Target: a minimum direct gap of 0.5 eV, within 0.1 eV, among 14 films that contain selenium. Method: PBEsol in VASP 6.6.1, one candidate per run.

Earlier calculations give the mean nearest-neighbour distance for every candidate, as the following table shows.

| candidate | crystal structure | film | mean nearest-neighbour distance (Å) |
|---|---|---|---|
| Pb2TeSe(010) | – | 8 Å, Se at the surface | 3.006 |
| CdSe2O5(001) | C2/c | 10.4 Å | 1.775 |
| Cd2TeSe(11-20) | P3m1 | 6.7 Å | 2.640 |
| Zn5TeSe2S2(100) | Imm2 | 6.0 Å | 2.354 |
| Pb5SeS4(11-20) | R-3m | 4.2 Å | 2.708 |
| MgCd2HgSe4(010) | Cm | 4.3 Å | 2.545 |
| MgSe(110) | zinc blende | 6.3 Å | 2.518 |
| Zn5Te4Se(11-20) | R3m | 4.2 Å | 2.503 |
| NaSbTeSe(11-20) | R3m | 10.6 Å | 2.799 |
| CdPbSeS(11-20) | R3m | 8.0 Å | 2.614 |
| ZnSe(110) | – | 12 Å, Se at the surface | 2.406 |
| GeSnSb2Te3Se2(010) | Cm | 5.9 Å | 2.686 |
| Zn3Te2Se(11-20) | P3m1 | 8.4 Å | 2.495 |
| Te5Se(100) | C2 | 11.8 Å | 2.739 |

Among films that contain selenium, a larger mean nearest-neighbour distance has mostly gone together with a smaller minimum direct gap in earlier results. The search uses this as a guide.

We start with ZnSe(110). Its minimum direct gap comes out as 1.7 eV.

Because the last result exceeds the target, NaSbTeSe(11-20) is taken next for its larger mean nearest-neighbour distance of 2.799 Å. Its result is 0.8 eV.

A straight line through the last two results puts the target at a mean nearest-neighbour distance of about 2.930 Å. Of the remaining candidates, Pb2TeSe(010) comes nearest (3.006 Å), and it gives 0.5 eV.

The deviation is within the tolerance. The crystal sought has therefore been found after three runs.